The aim is to find, among 11 films with (010) faces, a crystal whose work function is 4.676 eV to within 0.080 eV. Candidates were calculated one after another using PBE in GPAW. For each candidate, the mean nearest-neighbour distance has already been calculated. These values are collected below.

<table>
<tr><th>candidate</th><th>crystal structure</th><th>film</th><th>mean nearest-neighbour distance (Å)</th></tr>
<tr><td>InCuTe2(010)</td><td>C2/m</td><td>8.3 Å</td><td>2.72</td></tr>
<tr><td>Ca2CdPd(010)</td><td>Amm2</td><td>4.2 Å</td><td>2.84</td></tr>
<tr><td>ScGe(010)</td><td>Cmcm</td><td>5.1 Å</td><td>2.77</td></tr>
<tr><td>TiCrO4(010)</td><td>Cmmm</td><td>9.7 Å</td><td>1.89</td></tr>
<tr><td>CuAg2Sn(010)</td><td>P2_1/m</td><td>7.0 Å</td><td>2.78</td></tr>
<tr><td>TaVO4(010)</td><td>Cmmm</td><td>13.5 Å</td><td>1.97</td></tr>
<tr><td>Nb3W3Si8As4(010)</td><td>–</td><td>12 Å, As at the surface</td><td>2.63</td></tr>
<tr><td>ZrTiGe2(010)</td><td>Amm2</td><td>7.7 Å</td><td>2.70</td></tr>
<tr><td>W3Si5Ge(010)</td><td>Imm2</td><td>9.8 Å</td><td>2.58</td></tr>
<tr><td>TaNbGa6(010)</td><td>C2/m</td><td>5.7 Å</td><td>2.68</td></tr>
<tr><td>InSn(010)</td><td>C2/m</td><td>8.5 Å</td><td>3.05</td></tr>
</table>

Within films with (010) faces, the mean nearest-neighbour distance and the work function have mostly moved in opposite directions in earlier results, those with a larger mean nearest-neighbour distance having a smaller work function. The next candidate is chosen accordingly.

The value obtained for TaNbGa6(010), the starting candidate, is 4.332 eV. The value lies below the target. W3Si5Ge(010), whose mean nearest-neighbour distance is smaller at 2.58 Å, is therefore calculated next and gives 4.858 eV. Linear estimate from the last two results: a mean nearest-neighbour distance of about 2.61 Å. The closest remaining candidate is Nb3W3Si8As4(010), at 2.63 Å. It gives 4.712 eV. This is the crystal that was looked for, and the search concludes after three runs.